### Finding the volume per atom that gives BePt (rock salt) the wanted pressure

Goal: find the volume per atom at which the pressure of BePt (rock salt) is 25.8 GPa, give or take 2.0 GPa. The calculations are done with PBE in VASP. Only a fixed set of settings is available for runs, namely 11.166, 11.927, 12.307, 12.696, 13.069, 13.45 and 13.957 Å³.

Starting at 13.45 Å³, we get -8.1 GPa. The value so far is too low. Since a smaller volume means a higher pressure, the next setting to try is 13.069 Å³, and it gives -4.4 GPa. We are closer but not yet there, so the next run goes further, to 12.696 Å³. It gives 0.0 GPa. From a straight line through the last two points, the target should be at roughly 10.51 Å³. At 11.166 Å³, the nearest setting, we get 27.1 GPa. This falls inside the tolerance, so the search is finished.